## Which of the crystals that contain oxygen reaches the target volume per atom

The study searches 10 crystals that contain oxygen for one with a volume per atom of 10.141 Å³, within 0.200 Å³. We compute the volume per atom for one candidate after another, using r2SCAN in VASP 6.6.1.

We start from the mean atomic mass, which the table gives for each candidate.

| candidate | structure | mean atomic mass (u) |
|---|---|---|
| WTeO6 | P4mm | 51 |
| Ba3In2O6 | I4/mmm | 67 |
| Sc2TaNbO8 | C222 | 41 |
| Rb2TaNbO6 | P4/mmm | 54 |
| VPb2O4 | I4/mmm | 76 |
| TiO2 | P4_2/nmc | 27 |
| Ga2O3 | Ia-3 | 37 |
| La2AlBiO6 | P4/mmm | 61 |
| YScAl2O6 | Imm2 | 28 |
| SnSO | P2_13 | 56 |

The choice follows a trend in earlier results for crystals that contain oxygen: a higher mean atomic mass usually comes with a larger volume per atom. Ba3In2O6 comes first and gives 17.421 Å³. Since the value lies above the target, we choose a lower mean atomic mass and calculate TiO2 (27 u), which gives 9.827 Å³. A linear estimate from the last two results suggests a mean atomic mass of about 29 u. Among those left, YScAl2O6 is closest with 28 u. Its result is 9.808 Å³. Against expectation from the mean atomic mass, the value for YScAl2O6 lies further from the target. We carry on with the search. Since the value lies below the target, we choose a higher mean atomic mass and calculate Ga2O3 (37 u), which gives 10.008 Å³. This crystal is the one the search looks for, so it ends here.